The task is to find the pressure giving H3SeC4 (P2_1/c) a volume per atom of 10.39 Å³, to within 0.10 Å³. Runs are done with r2SCAN+D3(BJ) in the unnamed code. The available settings are limited to 0, 1, 2, 3 and 4 GPa.

Starting at 0 GPa gives 12.03 Å³. So far the result is too high, and pressure lowers the volume per atom. The search therefore moves to 2 GPa, giving 10.71 Å³. The last step went the right way but not far enough, so the next run is at 4 GPa, further on. It gives 10.03 Å³. A straight line through the last two results meets the target at about 2.9 GPa, so we run at the nearest available setting, 3 GPa, and get 10.33 Å³. 10.33 Å³ at 3 GPa meets the target of 10.39 Å³. Total: four runs.

Summary of all runs so far, in the order they were made:

| pressure (GPa) | volume per atom (Å³) |
|---|---|
| 0 | 12.03 |
| 2 | 10.71 |
| 4 | 10.03 |
| 3 | 10.33 |